Calculations at the AM05 level in VASP 6.6.1 were used to locate the biaxial strain in the (111) plane at which Mg3CdO4 (Pm-3m) attains a density of 4.854 g/cm³, to within 0.005 g/cm³. Runs can be carried out only at -1.5, -1, -0.5 and 0 %, with no intermediate settings.

The search starts at −1.5 % with a result of 4.962 g/cm³. So far the value is too high. It is known that stretching a crystal usually lowers its density, and the search therefore continues with −0.5 %, for which we obtain 4.891 g/cm³.

A straight line through the last two runs reaches the target at about +0.02 %. The nearest available setting is 0 %, which gives 4.857 g/cm³. The result lies close enough to 4.854 g/cm³ to fall within the tolerance, and no further runs are needed.